Here the search is over 10 crystals of space group P6_3/m for a maximum zone-centre phonon frequency without LO shift of 269.9 cm⁻¹, allowing 30.0 cm⁻¹. The calculations are done one at a time with PET-MAD-S 1.6 in UPET 0.3.1.

The table below lists the mean atomic mass of each candidate, which is known in advance.

| candidate | mean atomic mass (u) |
|---|---|
| Ge3P4 | 48.83 |
| Ge3Sb4 | 100.70 |
| LaBr3 | 94.66 |
| Sn3Sb4 | 120.45 |
| BaMo3Te3 | 115.43 |
| Ge3As4 | 73.94 |
| Ge3N4 | 39.13 |
| Sn3P4 | 68.58 |
| Sc3Ru2 | 67.40 |
| Si3As3N | 46.15 |

Earlier results show that, for crystals of space group P6_3/m, those with a higher mean atomic mass mostly have a lower maximum zone-centre phonon frequency without LO shift. The choice of candidates follows this. For the first calculation I took LaBr3. The result is 159.3 cm⁻¹. That falls short, so the next candidate is Ge3As4, with a lower mean atomic mass of 73.94 u. Its result is 271.3 cm⁻¹. With this result the crystal counts as a match for 269.9 cm⁻¹, and no further candidates need to be checked.